This search asks at which biaxial strain in the (010) plane the in-plane stress of Ge11Sn5 (Pmm2) reaches 0.695 GPa, within 0.100 GPa. MACE-MPA-0 calculations in MACE answer it. The data set contains runs at -1.5, -0.75, +0.75 and +1.5 % only.

We start at +1.5 % and obtain 1.346 GPa. So far the result is too high. Because more stretching needs more tensile stress, the next run uses -0.75 % and obtains -0.761 GPa. From a linear estimate through the last two points, the target lies near +0.80 %. We take +0.75 %, the nearest setting, and get 0.691 GPa. The target, 0.695 GPa, is reached within the tolerance, and the search stops.